The task is to identify, among 10 crystals of space group Amm2, a crystal whose effective electron mass equals 0.188 mₑ within 0.020 mₑ. Calculations are performed with LDA in GPAW 26.7.0 for one candidate at a time. The crystal structures were taken from an earlier relaxation with r2SCAN. For each candidate, the band gap is already known from previous calculations, as the table shows.

```
candidate   band gap (eV)
Sc2AlGaAs4           0.46
Al8Sb6AsP            0.67
Al4Sb3As             0.40
NaLiMg2F6            6.90
GaIn3P4              0.38
Ga4As3P              0.58
Al4SbAs3             0.68
HfTiAl4O10           3.12
AlGa2InP4            1.19
Al4AsP3              1.27
```

For crystals of space group Amm2, earlier results indicate that a larger band gap mostly comes with a larger effective electron mass, so the next candidate is picked accordingly.

We begin with Al4SbAs3, and the calculation gives 0.119 mₑ. The result is below the target, so we continue with AlGa2InP4, a candidate with a larger band gap (1.19 eV), and obtain 0.188 mₑ. This crystal thus meets the target within the tolerance, which concludes the search after two runs.